The task is to find the strain along [010] under uniaxial stress at which the band gap of Al5GaP6 (Cm) reaches 1.30 eV, within 0.01 eV. Calculations with PBEsol in VASP 6.6.1 answer this. Calculations are available only at -2.4, -1.6, -0.8 and 0 %.

The search starts at 0 %. The result is 1.45 eV. The first run used an extreme setting. Its value was too high. Only settings on one side remain. The next run uses -1.6 %. It gives 1.31 eV. This is within the tolerance. The search ends here.